Finding a crystal with a target minimum direct gap among crystals that contain gallium

Here the search is over 9 crystals that contain gallium for a minimum direct gap of 4.26 eV, allowing 0.20 eV. The calculations are done one at a time with mBJ in VASP 6.6.1. Before these calculations, the structures had been relaxed with a different method, PBEsol. For each candidate, the known mean atomic mass is given in the following table.

| candidate | structure | mean atomic mass (u) |
|---|---|---|
| AlGaCu2O4 | P-3m1 | 35.97 |
| Ga2O3 | R-3c | 37.49 |
| GaIn5N6 | Cm | 60.66 |
| LiGaO2 | R-3m | 27.17 |
| ScGaCu2O4 | C2/m | 38.22 |
| GaInCu2S4 | I-4 | 54.98 |
| AlGaO3 | R3c | 28.94 |
| AlGaIn2N4 | R3m | 47.80 |
| YSc2Ga2N5 | R-3m | 38.83 |

Among crystals that contain gallium, the earlier results show a trend: a higher mean atomic mass mostly comes with a smaller minimum direct gap. This tells us where to look.

For the first calculation I took GaIn5N6. The result is 1.04 eV. This is too low. Going to a lower mean atomic mass leads to YSc2Ga2N5, at 38.83 u, which gives 2.47 eV. That falls short, so the next candidate is AlGaO3, with a lower mean atomic mass of 28.94 u. Its result is 5.97 eV. A linear estimate based on the last two results points to a mean atomic mass of around 33.77 u. I took AlGaCu2O4, whose mean atomic mass of 35.97 u is closest, and got 2.96 eV. After four runs, the search ends without a match. Going by the results so far and the rule that guided the search, the crystal we want should have a mean atomic mass between 28.94 u and 35.97 u, but none of the candidates left untried falls in that range. The closest result was that of AlGaCu2O4, at 2.96 eV.